The task is to find the biaxial strain in the (111) plane at which AlSb (zinc blende) has a density of 4.09 g/cm³, to within 0.01 g/cm³, using calculations with PET-OMAD-S in UPET. You are limited to the settings -1.2, 0, +1.2 and +2.4 %, and no runs can be made at values in between.

At 0 %, where we start, the calculation gives 4.24 g/cm³. Our current result is too high, and we know that stretching a crystal usually lowers its density. This tells us which side of the range to search, and the next run, with +1.2 %, gives 4.16 g/cm³. A linear estimate from the last two runs puts the target at roughly +2.3 %. The nearest setting available is +2.4 %, which gives 4.09 g/cm³. That is close enough to the target of 4.09 g/cm³, and the search stops after three runs.